Finding the biaxial strain in the (001) plane that gives AlInP2 (P-4m2) the wanted mean nearest-neighbour distance

Goal: the biaxial strain in the (001) plane that brings the mean nearest-neighbour distance of AlInP2 (P-4m2) to 2.439 Å, within 0.001 Å. Each run is a calculation with GFN1-xTB in tblite. Runs are possible only at the following settings: -1.5, -1, -0.5 and 0 %.

I start at -1 %, which gives 2.432 Å.

So far the result is too low. It is known that stretching a crystal usually moves its atoms apart. That points to -0.5 % as the next setting, and it gives 2.435 Å.

Linearly, the last two runs point to about +0.17 %. The run at 0 %, as close as the settings allow, gives 2.439 Å.

This meets the target of 2.439 Å within the tolerance, which ends the search.